For WMo3 (R-3m), which strain along [1-100] under uniaxial stress gives a transverse strain of 0.7 %, to within 0.1 %? Calculations with PET-MAD-S 1.6, run in UPET, will tell us. The set of available settings is limited to -2.4, -1.2, +1.2 and +2.4 %.

At -1.2 %, the first calculation gives 0.3 %.

At this stage the value is too low. We know that a crystal that is stretched in one direction usually shrinks across it, so we move to -2.4 % and obtain 0.7 %. As this falls within the tolerance, we stop the search, having made two runs in total.